## In3Ni2 (P-3m1): finding the strain along [11-20] under uniaxial stress that gives a chosen uniaxial stress

The task is to find the strain along [11-20] under uniaxial stress that gives In3Ni2 (P-3m1) a uniaxial stress of 1.14 GPa, to within 0.20 GPa. The uniaxial stress is calculated with r2SCAN in the unnamed plane-wave code. Runs are possible at -1.6, -0.8, +0.8 and +1.6 % and at no other setting.

A first calculation at +1.6 % gives 2.00 GPa.

At this stage the value is too high. Because more stretching needs more tensile stress, the search moves to +0.8 %. The result is 1.02 GPa. With this result the target is met within the tolerance. In total the search took two runs.